### Finding a crystal with a set minimum direct gap among crystals that contain antimony

One of 12 crystals that contain antimony is wanted whose minimum direct gap is 1.20 eV within 0.10 eV. The minimum direct gap comes from HSE06 runs in VASP 6.6.1, one crystal per run. All crystal structures had been relaxed with PBEsol before these calculations. The mean atomic mass of each candidate is already known:

| candidate | structure | mean atomic mass (u) |
|---|---|---|
| BiSbSe3 | C2 | 113.53 |
| BaSb2O6 | P-31m | 52.98 |
| Sb2Te2Se | C2/m | 115.54 |
| AlGa2In2Sb5 | R3m | 100.49 |
| AlGaIn2SbAs3 | Pmm2 | 84.11 |
| NaSbSe2 | R-3m | 75.67 |
| NaCaSb | P4/nmm | 61.61 |
| Ta3SbO10 | P4mm | 58.90 |
| In4SbAs3 | P-43m | 100.73 |
| B4SbP3 | P-43m | 32.24 |
| PbSbAsO6 | P312 | 55.54 |
| Al3GaSb4 | Amm2 | 79.71 |

The mean atomic mass serves as a guide here, since earlier results for crystals that contain antimony show that a higher mean atomic mass mostly comes with a smaller minimum direct gap. First run: PbSbAsO6, giving 3.65 eV. The result is above the target. We move to a higher mean atomic mass and take In4SbAs3 (100.73 u), which gives 0.27 eV. From the last two results, a linear estimate puts the target near a mean atomic mass of 88.30 u. The next candidate is therefore AlGaIn2SbAs3, with 84.11 u. It gives 0.97 eV. The linear estimate is a mean atomic mass of about 78.65 u. Of the remaining candidates, Al3GaSb4 comes closest with 79.71 u, and it gives 1.25 eV. This crystal matches the target value 1.20 eV, so the search stops after four runs.